Which of 10 point defects in crystals that contain arsenic has a change in volume per atom of -2.77 % within 0.10 %? Candidates are calculated one after the other with SevenNet-l3i5 in SevenNet.

Values of distance to the site's neighbours for each candidate, from earlier calculations, are listed below.

| candidate | crystal structure | defect | mean distance to neighbours (Å) |
|---|---|---|---|
| Ca6As2Br3Cl3 | P-4m2 | I-doped, cell of 28 atoms | 3.1221 |
| ZnCdSi2As4 | I-4 | Ag-doped, cell of 40 atoms | 2.5951 |
| GaIn5As6 | Pm | Pb-doped, cell of 24 atoms | 2.7723 |
| GaInSbAs | P3m1 | Zn-doped, cell of 36 atoms | 2.6134 |
| Ga2InSb2As | P3m1 | P-doped, cell of 24 atoms | 2.5316 |
| In4SbAs3 | P-43m | 12.5% Cd | 2.6911 |
| Al2GaSb2As | P3m1 | Te-doped, cell of 24 atoms | 2.7536 |
| Al3Ga3As4P2 | P3m1 | 16.7% Mg | 2.5740 |
| Al2InSb2As | P3m1 | S-doped, cell of 24 atoms | 2.5054 |
| Al4As3P | Pmm2 | Pb-doped, cell of 32 atoms | 2.7464 |

Among point defects in crystals that contain arsenic, a larger distance to the site's neighbours has mostly been found together with a larger change in volume per atom in earlier results. This trend is used to select candidates. Starting with Te-doped Al2GaSb2As, the result is 0.56 %. Above target. Next is S-doped Al2InSb2As, with a smaller distance to the site's neighbours (2.5054 Å). Result: -2.76 %. The result matches the target, which identifies this crystal as the one sought and ends the search.